This search goes through 10 crystals of space group I-4m2 looking for a minimum direct gap of 1.918 eV within 0.100 eV. The minimum direct gap of each candidate comes from a separate r2SCAN calculation in VASP 6.6.1. Structure relaxation was done in an earlier step, using PBEsol.

To guide the choice, here is the known mean atomic mass of each candidate.

```json
[
  {"candidate": "Al5As3P2", "mean atomic mass (u)": 42},
  {"candidate": "ZrHfSi2O8", "mean atomic mass (u)": 38},
  {"candidate": "Be4CdSe5", "mean atomic mass (u)": 54},
  {"candidate": "LiCr4BiO8", "mean atomic mass (u)": 39},
  {"candidate": "Ga3SbAs2", "mean atomic mass (u)": 80},
  {"candidate": "AlGa4P5", "mean atomic mass (u)": 46},
  {"candidate": "Zn2CdTe3", "mean atomic mass (u)": 104},
  {"candidate": "AlIn2As3", "mean atomic mass (u)": 80},
  {"candidate": "Ga2InSbP2", "mean atomic mass (u)": 73},
  {"candidate": "LaMg2TaN4", "mean atomic mass (u)": 53}
]
```

Among crystals of space group I-4m2, a higher mean atomic mass has mostly gone with a smaller minimum direct gap in earlier results, and the search uses this to choose candidates. To begin, we calculate AlIn2As3 and obtain 0.823 eV. Too low, so we pick a candidate with a lower mean atomic mass. Ga2InSbP2 has 73 u and gives 0.467 eV. The rule of thumb did not hold for Ga2InSbP2, whose result moved away from the target. So mean atomic mass alone does not decide it. We need to go up, so we try LaMg2TaN4, whose mean atomic mass of 53 u is lower. The calculation gives 0.911 eV. The result is below the target. Next is LiCr4BiO8, whose mean atomic mass is lower at 39 u, and it comes out at 2.283 eV. A straight line through the last two results puts the target at a mean atomic mass of about 43 u. Of the candidates left, Al5As3P2 comes nearest with 42 u, and it gives 1.936 eV. That meets the target: Al5As3P2 gives 1.936 eV. The search took five runs.